## Steering InN (wurtzite) towards a target surface energy through the thickness of a film with (10-10) faces

The question is simple: for which thickness of a film with (10-10) faces does the surface energy of InN (wurtzite) come to 1.35 J/m², within a margin of 0.01 J/m²? Calculations with r2SCAN in the unnamed code supply the answer. The calculations can only be run at a fixed set of settings, however: 6.2, 9.3, 12.4 and 15.5 Å.

We begin at 15.5 Å, which yields 1.45 J/m². The search began at an extreme setting, and the result came out too high. That leaves settings on one side only. Trying 9.3 Å next gives 1.43 J/m². Since the last step helped but did not reach the target, the following run is further along, at 6.2 Å, with a result of 1.35 J/m². Close enough to the target of 1.35 J/m², that result ends the search.